**A search of crystals of space group Imm2 that contain phosphorus by density**

Which of 9 crystals of space group Imm2 that contain phosphorus has a density of 3.67 g/cm³, within 0.10 g/cm³? To find out, I calculated the density for one candidate at a time. I used PBEsol in VASP 6.6.1.

The mean atomic mass is already known for every candidate. It is listed in the table below.

| candidate | mean atomic mass (u) |
|---|---|
| AlIn2SbP2 | 73.39 |
| GaIn4Sb4P | 104.70 |
| Al3P2N | 26.15 |
| AlGaTlP3 | 65.67 |
| Ga2In3As3P2 | 77.06 |
| Ga3P2N | 47.52 |
| GaIn4As4P | 85.97 |
| Al5AsP4 | 33.37 |
| In3P2N | 70.07 |

Earlier results for crystals of space group Imm2 that contain phosphorus show a trend. Those with a higher mean atomic mass mostly have a higher density. We use this to guide the choice.

The first crystal to be calculated is Al3P2N. It gives 2.64 g/cm³. This is too low. The next choice is Ga3P2N, which has a higher mean atomic mass of 47.52 u. Its result is 4.71 g/cm³. Following a linear estimate, the target should lie at a mean atomic mass of about 36.78 u. No remaining crystal is closer to this than Al5AsP4, at 33.37 u. Its result is 2.65 g/cm³. After three runs, no matching crystal was found. The search rule and the earlier results set the expected mean atomic mass between 33.37 u and 47.52 u. However, no untried candidate has a mean atomic mass in this interval. The nearest result belongs to Al5AsP4, with a value of 2.65 g/cm³.